## Pressure as a means of setting the lattice parameter b of InB7N8 (Cmm2)

The question taken up next concerns InB7N8 (Cmm2): which pressure gives it a lattice parameter b of 11.363 Å, to within 0.070 Å? It is settled by calculations with rev-vdW-DF2 in Quantum ESPRESSO 7.5. Calculations are available at 0, 2, 4 and 8 GPa and at no other settings.

The first run, at 4 GPa, gives 11.915 Å. It is known that pressure usually shortens the lattice parameters. Given a value that is too high, the search turns to 8 GPa, where the result is 11.390 Å. The target of 11.363 Å is thereby met within the tolerance, after two runs in all.